## A step-by-step search among crystals of space group R3 for a target band gap

In this example we search among 8 crystals of space group R3. The goal is a band gap of 2.3 eV, within 0.1 eV. We run PBEsol calculations in GPAW, one candidate after another.

Earlier calculations give the mean nearest-neighbour distance of each candidate. The table below lists these values.

```
candidate,mean nearest-neighbour distance (Å)
MgTi2CdO6,1.9157
Al4NiAg3,2.5420
InAgAu4,2.9021
Na2ZrMoO6,2.0138
Li2ZrMoO6,1.9341
ZrTiZn2O6,1.9170
AgAu3Sn4,2.8398
MgZnGeSnO6,1.9571
```

We can use earlier results for crystals of space group R3. In these, a larger mean nearest-neighbour distance usually comes with a smaller band gap. So the mean nearest-neighbour distance helps us choose.

1. Let us begin with AgAu3Sn4. Its band gap is 0.0 eV.
2. The target is higher than this. We move to a crystal with a smaller mean nearest-neighbour distance. That is Na2ZrMoO6, at 2.0138 Å. The result is 2.1 eV.
3. By a straight line through the last two points, the target lies near 1.9351 Å in mean nearest-neighbour distance. Li2ZrMoO6 (1.9341 Å) is nearest and gives 2.6 eV.
4. A straight line through the last two results puts the target at a mean nearest-neighbour distance of about 1.9819 Å. Of the remaining candidates, MgZnGeSnO6 comes nearest (1.9571 Å), and it gives 2.3 eV.

This crystal fits. The search is over.